This memo reports a search for the share of As replaced by P at which GaInAs2 (Amm2) has a lattice parameter c of 11.6604 Å, to within 0.0200 Å. All runs use PET-OMAD-S+D3(BJ) in UPET. Only the following settings can be checked: 0, 12.5, 62.5, 87.5 and 100 %.

Starting at 100 % yields 11.2243 Å.

Too low at the extreme setting means every candidate left lies on one side of it. The next run uses 87.5 % and returns 11.2836 Å.

On a linear estimate the target lies at about 8 %. Running at the nearest available setting, 12.5 %, yields 11.5897 Å.

Since the last step moved toward the target without reaching it, the next run is at 0 %. Result: 11.6477 Å.

This lies within tolerance of the target of 11.6604 Å, and the search ends after four runs.

Below is the complete list of runs, kept in the order they were performed.

\begin{tabular}{lr}
\hline
share replaced (\%) & c (Å) \\
\hline
100 & 11.2243 \\
87.5 & 11.2836 \\
12.5 & 11.5897 \\
0 & 11.6477 \\
\hline
\end{tabular}